This search uses LDA in Quantum ESPRESSO to calculate the density of 14 crystals of space group P-6m2, one at a time, until one comes to 8.6 g/cm³ within 0.4 g/cm³.

The mean atomic mass of each candidate is already known and is listed below.

```
candidate,mean atomic mass (u)
Na2Hg2SeC,89.7
CsBa2PI2,115.4
GaAlN2,31.2
Sc2AlGaO6,28.3
VW2N3,76.8
Pd3Ir,127.9
ZrReB4,53.4
WMoSe4,99.3
TiTaN2,64.2
MnNi3B2C2,34.6
AlBP2,24.9
TaReB4,68.4
ScNbSe4,75.6
Nb4CN3,53.2
```

Among crystals of space group P-6m2, a higher mean atomic mass has mostly gone with a higher density in earlier results. That is used here to pick candidates.

First up is ScNbSe4, which gives 5.8 g/cm³. That is too low, so a crystal with a higher mean atomic mass is next: WMoSe4, whose mean atomic mass is 99.3 u. It gives 8.5 g/cm³. So WMoSe4 is the match, at 8.5 g/cm³, found after two runs.